# Finding a target formation energy among crystals of space group P-31m

Which of 12 crystals of space group P-31m has a formation energy of −0.77 eV/atom, within 0.06 eV/atom? The formation energy is calculated with PBEsol in GPAW 26.7.0, one candidate at a time.

The following table lists the volume per atom of the candidates. All values come from earlier calculations.

| candidate | volume per atom (Å³) |
|---|---|
| Sn6O | 23.430 |
| Zr10AlIn6Sn | 21.340 |
| SrAs2S6 | 23.148 |
| Zr10AlSi6Sn | 18.413 |
| CdPbSb4O12 | 13.668 |
| CaCo2O6 | 11.199 |
| MgPbSb4O12 | 13.085 |
| ZnPbSb4O12 | 13.038 |
| CaPbSb4O12 | 13.954 |
| SrPbSb4O12 | 14.522 |
| PbSb2O6 | 14.585 |
| CaAs2O6 | 11.630 |

Earlier results for crystals of space group P-31m show that those with a larger volume per atom mostly have a higher formation energy. This guides the choice of candidate. The first candidate is CaPbSb4O12. Its formation energy comes out at −1.72 eV/atom. The value falls short of the target. A larger volume per atom is called for. Zr10AlIn6Sn has 21.340 Å³ and gives −0.40 eV/atom. The last two results define a straight line. It meets the target at a volume per atom of about 19.270 Å³. Zr10AlSi6Sn, at 18.413 Å³, is nearest among those left. It yields −0.76 eV/atom. This meets the target of −0.77 eV/atom, so the search ends here.